At which biaxial strain in the (001) plane does the in-plane stress of NiCu2Sn (Amm2) reach 1.20 GPa, within 0.30 GPa? Calculations with SevenNet-0 in SevenNet 0.13.0 answer this. Runs are possible at -2, -1, +1 and +2 % and at no other setting.

The first run, at +2 %, gives 2.63 GPa. The value so far is too high. Since more stretching needs more tensile stress, the next setting to try is −1 %, which gives −1.39 GPa. The linear estimate from the last two runs is about +0.9 %. The closest setting we can use is +1 %, and there the result is 1.36 GPa. The search is therefore complete after three runs, with the result within the tolerance.